# The biaxial strain in the (001) plane at which NbCl3O (P4_2/mnm) has the wanted density

Which biaxial strain in the (001) plane puts the density of NbCl3O (P4_2/mnm) at 3.23 g/cm³, within 0.01 g/cm³? Calculations with rev-vdW-DF2 in VASP settle it. Runs are only available at -3.6, -2.4, -1.2 and 0 %.

A first run at 0 % gives 3.15 g/cm³.

Stretching a crystal usually lowers its density. With the current value too low, that points to -1.2 %, and the run there gives 3.23 g/cm³. This is within the tolerance, and the search is done.